The task is to find which of 10 crystals of space group P-6m2 has an effective hole mass of 0.41 mₑ, within 0.05 mₑ. For this, the effective hole mass of one candidate after another is calculated with LDA, using CP2K 2026.2.

Earlier calculations have provided the band gap of all candidates. They are collected in the following table.

\begin{tabular}{lr}
\hline
candidate & band gap (eV) \\
\hline
GaInSe2 & 0.4 \\
AlB3P2N2 & 0.6 \\
YAlN2 & 0.6 \\
AlSe & 1.1 \\
GaBS2 & 1.2 \\
SiGe & 0.3 \\
GaB3P2N2 & 0.6 \\
Cd3SnBr8 & 1.4 \\
Al6PN5 & 1.4 \\
Ca2PBr & 1.3 \\
\hline
\end{tabular}

From earlier results it is known that, for crystals of space group P-6m2, the effective hole mass is mostly larger when the band gap is larger. This rule, which is limited to crystals of space group P-6m2, is followed here. A value of 1.54 mₑ is obtained for Al6PN5, the first candidate. This result is too high, so a crystal with a smaller band gap is chosen next: GaInSe2, whose band gap is 0.4 eV. It gives 0.14 mₑ. The result lies below the target. For this reason AlB3P2N2 is taken next, as its band gap is larger (0.6 eV). A value of 0.20 mₑ is obtained. If a straight line is drawn through the last two results, the target is expected at a band gap of about 1.3 eV. The closest candidate left is Ca2PBr (1.3 eV), for which 0.83 mₑ is obtained. The value is too high. The next candidate is therefore AlSe, whose band gap of 1.1 eV is smaller, and 0.38 mₑ is found for it. Since the result is close enough to the target, 0.41 mₑ, this crystal is taken as the answer.